# Choice of biaxial strain in the (0001) plane for a target mean nearest-neighbour distance of LiO (P6_3/mmc)

The mean nearest-neighbour distance of LiO (P6_3/mmc) should reach 1.799 Å, within 0.001 Å. The biaxial strain in the (0001) plane needed for this is found by PBEsol calculations in CP2K 2026.2. Runs can be made at -1.5, -0.75, 0, +0.75 and +1.5 % and at no other settings.

The first run, at -0.75 %, gives 1.793 Å.

Because stretching a crystal usually moves its atoms apart, a value that is too low points to the next setting, +0.75 %. It gives 1.805 Å.

By linear estimate from the last two runs, the target lies at about 0.00 %. The run at 0 %, the nearest setting available, gives 1.799 Å.

The result meets the target of 1.799 Å within tolerance, so the search stops here, after three runs.